In this example we have 9 crystals that contain zinc and want to find one whose density is 4.93 g/cm³, within 0.10 g/cm³. The density is calculated for one candidate at a time, using PET-MAD-S 1.6 in UPET. The table below gives the mean atomic mass of each candidate, a value we already know before the search begins.

| candidate | mean atomic mass (u) |
|---|---|
| NaLaZn4P4 (P2/m) | 54.7 |
| ZnCu2GeTeSe3 (P1) | 78.7 |
| ZnGaInTe4 (I-4) | 108.6 |
| ZnS (zinc blende) | 48.7 |
| ZnPbTeS (P4/mmm) | 108.1 |
| ZnHgSe2 (P6_3mc) | 106.0 |
| Zn2Cd2TeS3 (Pm) | 72.4 |
| MgZnSe2 (P-6m2) | 61.9 |
| Li3Zn (I4/mmm) | 21.5 |

To choose among the candidates, we rely on earlier results for crystals that contain zinc. In those, a higher mean atomic mass has mostly been accompanied by a higher density.

1. Our first choice is Li3Zn. Its density turns out to be 2.17 g/cm³.
2. The result is too low. Following our rule, we turn to ZnCu2GeTeSe3, which has a higher mean atomic mass of 78.7 u, and obtain 5.65 g/cm³.
3. Estimate by straight line: mean atomic mass ≈ 66.9 u. Next MgZnSe2 (61.9 u): 4.39 g/cm³.
4. A linear estimate from the last two results gives a mean atomic mass of about 69.1 u. The closest remaining candidate is Zn2Cd2TeS3, at 72.4 u. The result is 4.90 g/cm³.

So this is the crystal we were looking for, with a result close enough to 4.93 g/cm³. The search took four runs.